For NiCuO2 (I4_122), the biaxial strain in the (100) plane is sought at which the volume per atom equals 10.20 Å³ to within 0.01 Å³. The calculations employ PET-MAD-S 1.6 and were run in UPET 0.3.1. The available settings are limited to 0, +1, +2 and +3 %, and calculations at intermediate values are not possible.

The initial run was made at +2 % and produced 10.25 Å³. The value obtained so far is too high. Since stretching a crystal usually gives it more volume, the next run was made at 0 %, which gives 10.16 Å³. A linear estimate from the last two results places the target at about +0.9 %. The run was made at +1 %, the closest setting available, and yielded 10.21 Å³. The search is therefore complete, having required three runs in total.